## Selecting among crystals of the NiAs type a crystal with a chosen degree of spin polarisation near the Fermi level

This section shows how to search a set of 8 crystals of the NiAs type for a degree of spin polarisation near the Fermi level of 68 %, within 2 %. The degree of spin polarisation near the Fermi level of each candidate is calculated in turn with PBE in CP2K 2026.2. The geometry of each crystal was fixed in advance by a relaxation with PBEsol.

The following table lists the known mean atomic mass of each crystal.

```
candidate  mean atomic mass (u)
CoCu                       61.2
FeSe                       67.4
CrAs                       63.5
MnSe                       67.0
CoAg                       83.4
CoPd                       82.7
CoPt                      127.0
VSe                        65.0
```

It helps to know a trend seen in earlier results for crystals of the NiAs type: a higher mean atomic mass usually comes with a higher degree of spin polarisation near the Fermi level. We rely on this trend when picking candidates.

1. We begin with CoCu. Its degree of spin polarisation near the Fermi level comes out as 63 %.
2. The result lies below the target. We therefore turn to VSe, which has a higher mean atomic mass of 65.0 u, and obtain 47 %.
3. Against our expectation, VSe takes us further from the target. Evidently the mean atomic mass does not determine the result on its own. We are below the target, so we look for a higher mean atomic mass. The choice falls on CoAg, with 83.4 u, which gives 67 %.

Since the value lies within the tolerance, this is the crystal we set out to find. In total the search required three runs.